Searching crystals that contain yttrium for a target mean nearest-neighbour distance

The question here is which of 9 crystals that contain yttrium has a mean nearest-neighbour distance of 2.3532 Å, within 0.0200 Å. We calculate the mean nearest-neighbour distance one candidate at a time, with PET-MAD-S 1.6 in UPET 0.3.1. The following table gives the mean atomic mass of each candidate, known before the search starts.

```
candidate     structure  mean atomic mass (u)
YNiSb      half-Heusler                    90
LaYAl2O6            R32                    38
Y5Si3H         P6_3/mcm                    59
Y6ScAlN8           P2/m                    45
YAl2InN4           Cmmm                    39
YAgS2           P-42_1m                    65
Y3AlN4           I4/mmm                    44
Y3ZnN             Pm-3m                    69
Y2GaAs3           P-6m2                    79
```

In earlier results for crystals that contain yttrium, the mean nearest-neighbour distance was mostly larger where the mean atomic mass was higher. We use that to pick the next candidate.

Our first calculation is for LaYAl2O6, with a result of 1.9877 Å. That is too low, so we move to a crystal with a higher mean atomic mass: Y5Si3H, at 59 u. It gives 2.8155 Å. Drawing a straight line through the two latest results, we expect the target near a mean atomic mass of 47 u. The closest remaining candidate is Y6ScAlN8 (45 u), which gives 2.3537 Å. The result lies within the tolerance, which makes this crystal the answer.